# Search over biaxial strain in its plane for a target film height of ZrSnTe2S2 (single layer)

Target: a film height of 3.260 Å (tolerance 0.004 Å) for ZrSnTe2S2 (single layer), to be reached by adjusting the biaxial strain in its plane. Method PET-MAD-S 1.6, code UPET. Only the settings -0.75, 0, +0.75 and +1.5 % are available for runs.

Starting at +1.5 % gives 3.177 Å. Because the first run sat at the edge of the range and its value was too low, the search can only move in one direction. 0 % is next and yields 3.233 Å. A linear estimate from the last two runs puts the target near -0.72 %. The next run is at -0.75 %, the closest setting available, and gives 3.261 Å. This matches the target within tolerance. Three runs in total.